For CsCdF3 (cubic perovskite), we look for the strain along [110] under uniaxial stress that brings the volume per atom to 17.940 Å³, within 0.010 Å³. The runs are done with PBEsol in VASP. Runs can only be done at -2, -1, 0, +1 and +2 %. Nothing in between is available.

We start at 0 % and obtain 17.875 Å³.

We know that stretching a crystal usually gives it more volume. With the value so far too low, the next setting to try is +1 %. It gives 17.935 Å³.

The target of 17.940 Å³ is met within the tolerance, and the search finishes after two runs.